**Search for the pressure that gives Ru (hcp) the wanted Fermi velocity**

Here the question is at what pressure the Fermi velocity of Ru (hcp) comes to 6.363 ×10⁵ m/s within 0.010 ×10⁵ m/s, and it is answered by PBE calculations run in GPAW. Runs are restricted to 0, 2.5, 5, 7.5 and 10 GPa.

The search begins at 2.5 GPa, where the result is 6.339 ×10⁵ m/s.

Because the value is too low and one point alone gives no direction, the next run is placed at 0 GPa. It yields 6.276 ×10⁵ m/s.

That step led away from the target. On the other side, at 7.5 GPa, the value is 6.459 ×10⁵ m/s.

The target lies between the results at 2.5 GPa and 7.5 GPa, so the next run is at 5 GPa, between the two, and gives 6.400 ×10⁵ m/s.

The settings 2.5 GPa and 5 GPa are neighbours among those available, and the target of 6.363 ×10⁵ m/s lies between their results. Neither result is within the tolerance, however. The closer of the two is 2.5 GPa, with 6.339 ×10⁵ m/s, and a straight line between the two results reaches 6.363 ×10⁵ m/s at about 3.5 GPa.